Searching among crystals of space group P2/m that contain silver for a given net spin moment per atom

Here the question is which crystal among 9 crystals of space group P2/m that contain silver reaches a net spin moment per atom of 0.830 μB, within 0.020 μB. We calculate the net spin moment per atom candidate by candidate with PBEsol in VASP 6.6.1.

The following table shows the volume per atom for each candidate, as obtained in earlier calculations.

| candidate | volume per atom (Å³) |
|---|---|
| Co2AgPd | 13.191 |
| HfCrAgS4 | 19.281 |
| ZrCrAgS4 | 19.424 |
| SrFeAgO3 | 14.471 |
| AlCo2Ag3 | 14.062 |
| TiCrAgS4 | 17.982 |
| CoCuAg2 | 13.930 |
| Co2Ag3Ru | 14.160 |
| Co2CuAg3 | 13.890 |

We can guide the search with a trend seen in earlier results for crystals of space group P2/m that contain silver: where the volume per atom is larger, the net spin moment per atom is mostly smaller.

The calculation for CoCuAg2, our first candidate, yields 0.375 μB.

Because the value is below the target, we look for a smaller volume per atom and take Co2AgPd (13.191 Å³). Its result is 0.935 μB.

From the last two results, a linear estimate gives a volume per atom of roughly 13.330 Å³. Among the candidates left, Co2CuAg3 is nearest with 13.890 Å³. The result is 0.561 μB.

We were looking for a crystal that meets the target of 0.830 μB, and three runs have not produced one. Following the rule that guided the search and taking the results so far into account, such a crystal would need a volume per atom somewhere between 13.191 Å³ and 13.890 Å³. None of the candidates still untried lies in that range, so the search closes here, with the 0.935 μB of Co2AgPd as the closest result.